The question is this. At which strain along [0001] under uniaxial stress does the density of Li4TaCo3O8 (R-3m) reach 5.96 g/cm³, within 0.01 g/cm³? We answer it with calculations using CHGNet 0.3.0+D3(BJ) in the chgnet package. The choice is restricted. Runs are possible at -4.5, -3, -1.5 and 0 %, and not at values in between.

The search begins at -1.5 %, and this run gives 5.91 g/cm³. Here the result is too low. Since stretching a crystal usually lowers its density, we can tell where to look rather than guess. The next run uses -4.5 %, and it yields 6.00 g/cm³. Following the straight line through the last two runs leads to about -3.2 %. So the next run is at -3 %, which yields 5.95 g/cm³. At -3 % we obtain 5.95 g/cm³, and the target is met. In total the search took three runs.